Target formation energy search across crystals of space group P4/mmm

Which of 12 crystals of space group P4/mmm reaches a formation energy of -2.5598 eV/atom, within 0.1000 eV/atom? We compute candidates one by one using r2SCAN in VASP. For each candidate, the mean nearest-neighbour distance is already known from earlier calculations. The table collects these values.

```
candidate	mean nearest-neighbour distance (Å)
Ta5Mo3	2.769
RbKIBr	3.499
RbNb4O5F	2.178
Cs2ZnPbBr6	2.931
NbAl	2.827
MgHfAl2O6	1.944
Cs2AuPBr6	2.839
Al2CuRh	2.571
Sr3ZrTi2O9	2.130
Sc2TiAlO6	1.993
NaCu4Se3	2.539
CsLaSi2O6	2.029
```

Within crystals of space group P4/mmm, earlier results show that a larger mean nearest-neighbour distance mostly means a higher formation energy. The search relies on this rule for these crystals only.

First candidate: Sr3ZrTi2O9. Its formation energy comes out at -3.5076 eV/atom.

That is too low, so we move to a crystal with a larger mean nearest-neighbour distance: NaCu4Se3, at 2.539 Å. It gives -0.3900 eV/atom.

Linear estimate: a mean nearest-neighbour distance of about 2.254 Å. Nearest remaining candidate: RbNb4O5F (2.178 Å). Result: -2.5855 eV/atom.

That matches -2.5598 eV/atom, and the search ends with this crystal after three runs.